Among 10 films that contain carbon, we look for one with a work function of 3.195 eV, within 0.060 eV. Each candidate is calculated in turn, using PBEsol in VASP.

We already have the mean nearest-neighbour distance for each candidate from previous calculations:

| candidate | crystal structure | film | mean nearest-neighbour distance (Å) |
|---|---|---|---|
| Hf3C2N(010) | Immm | 6.8 Å | 2.23 |
| TiTaC2(110) | P4/mmm | 8.8 Å | 2.12 |
| Co2C(100) | Pnnm | 10.7 Å | 1.86 |
| Ti4CN(100) | I-4m2 | 8.3 Å | 2.03 |
| Ta6Nb3C2N7(10-10) | – | 14 Å, C at the surface | 2.06 |
| Hf4CN3(010) | C2/m | 6.4 Å | 2.14 |
| SnC(11-20) | P3m1 | 7.1 Å | 1.89 |
| Nb2C(11-20) | CdI2 type | 4.7 Å | 2.09 |
| HfTiC(11-20) | R3m | 7.9 Å | 2.10 |
| ZrVWC2(11-20) | R3m | 6.2 Å | 2.03 |

In earlier results for films that contain carbon, candidates with a larger mean nearest-neighbour distance have mostly had a smaller work function, which points the search in a useful direction.

The first candidate is Ti4CN(100), with a work function of 3.551 eV. The result lies above the target. We therefore move to HfTiC(11-20), with a larger mean nearest-neighbour distance of 2.10 Å, and obtain 3.169 eV. Since the result lies within the tolerance, this is the crystal sought and no further candidates need checking.